Calculations at the PBEsol level in Quantum ESPRESSO 7.5 were used to locate the pressure at which NbO2 (rutile) attains a density of 6.017 g/cm³, to within 0.009 g/cm³. Runs can be carried out only at 0, 2, 4, 6 and 8 GPa, with no intermediate settings.

The first run, at 0 GPa, gives 5.929 g/cm³.

It is known that pressure raises the density. As the value reached so far is too low, the search moves to the side this points to, where 4 GPa gives 6.020 g/cm³. This agrees with the target of 6.017 g/cm³ within the tolerance, and the search therefore ends here.